**Target volume per atom of AlNiPtAs (Pmn2_1): scan over biaxial strain in the (001) plane**

Calculations with PBE in VASP were run for AlNiPtAs (Pmn2_1) to find the biaxial strain in the (001) plane giving a volume per atom of 15.268 Å³, within 0.010 Å³. Calculations were possible only at -0.75, 0, +0.75 and +1.5 %, so the search was restricted to these settings.

At 0 %, the first calculation gave 15.202 Å³. So far the value had been too low. It is established that stretching a crystal usually gives it more volume, so +1.5 % was chosen for the next run, and it gave 15.336 Å³. Drawing a straight line through the last two results gave about +0.74 % for the target. The run at +0.75 %, the nearest possible setting, gave 15.273 Å³. The value fell within the tolerance around the target of 15.268 Å³, which ended the search.